Among 11 crystals with the Heusler structure that contain platinum, the aim is one with a density of 10.703 g/cm³, within 0.200 g/cm³. Candidates are calculated one after another with PBEsol in GPAW. Below is the mean atomic mass of each candidate, which is already known.

\begin{tabular}{lr}
\hline
candidate & mean atomic mass (u) \\
\hline
Co2PtGe & 96 \\
Ni2PtSn & 108 \\
Sc2ZnPt & 88 \\
Al2CoPt & 77 \\
Al2PtIr & 110 \\
LiIn2Pt & 108 \\
LiZrPt2 & 122 \\
NiPt2Ru & 137 \\
LiCd2Pt & 107 \\
LiSc2Pt & 73 \\
LiLu2Pt & 138 \\
\hline
\end{tabular}

Earlier results for crystals with the Heusler structure that contain platinum show that those with a higher mean atomic mass mostly have a higher density. I used this to choose the candidates.

LiZrPt2 comes first. The calculation gives 12.678 g/cm³.

Above the target. LiCd2Pt has a lower mean atomic mass, 107 u, and gives 10.637 g/cm³.

This is the crystal in question. The search is finished after two runs.